## Finding the biaxial strain in the (001) plane at which RhIr3O8 (Cmmm) reaches a target mean nearest-neighbour distance

At which biaxial strain in the (001) plane does the mean nearest-neighbour distance of RhIr3O8 (Cmmm) reach 1.928 Å, within 0.002 Å? Calculations with LDA in VASP should answer this. Only a fixed set of settings can be run here: -1, 0, +1 and +2 %.

A first run at 0 % comes out at 1.941 Å. The value so far is too high. Since stretching a crystal usually moves its atoms apart, the next setting to try is -1 %. It gives 1.929 Å. That is within the tolerance, so the search stops here.